We looked for the shear strain between [100] and [010] at which the mean nearest-neighbour distance of AuPd2 (Immm) comes to 2.773 Å, give or take 0.003 Å. All runs were done with EAM in LAMMPS. The available runs cover 0, +2.25, +4.5 and +6.75 %, and nothing in between or beyond.

At 0 %, the first result is 2.791 Å. An extreme setting was tried first. The value there is too high. Only one direction is left open. Setting +2.25 % is run next. It yields 2.772 Å. That counts as a match for the target, and the search ends here after two runs. Between the runs, an interpolated estimate for exactly 2.773 Å is about +2.13 %.